### Finding the volume per atom that gives MgO (rock salt) its desired band gap

Calculations with PBE0, performed in VASP, are used to locate the volume per atom at which MgO (rock salt) has a band gap of 7.23 eV, within 0.02 eV. Within this study, a crystal can be computed at 9.221, 9.29, 9.356 and 9.621 Å³ only.

An initial run is made at 9.356 Å³, and it gives 7.18 eV. The value falls short of the target. Since one point alone gives no direction, a further run follows at 9.221 Å³, yielding 7.32 eV. Drawing a straight line through the last two points places the target near 9.308 Å³. The run is made at 9.29 Å³, the nearest possible setting, and returns 7.24 eV. With this result inside the tolerance, the search is complete after three runs.